We seek the biaxial strain in the (100) plane at which Ni3PdSi4 (Pm) has a volume per atom of 12.92 Å³, to within 0.02 Å³. The volume per atom is calculated with PET-OMat-S using UPET 0.3.1. Consider only 0, +0.75, +1.5 and +2.25 %, since runs at any other setting are not possible here.

The run at 0 % returns 12.87 Å³.

The value so far is too low. Since stretching a crystal usually gives it more volume, the next setting is +0.75 %. It gives 12.95 Å³.

The search ends without a setting that meets the target 12.92 Å³. The results for the neighbouring settings 0 % and +0.75 % bracket it, yet both lie outside the tolerance. Setting +0.75 % comes closest, with 12.95 Å³. By linear interpolation, the target would be reached at about +0.47 %.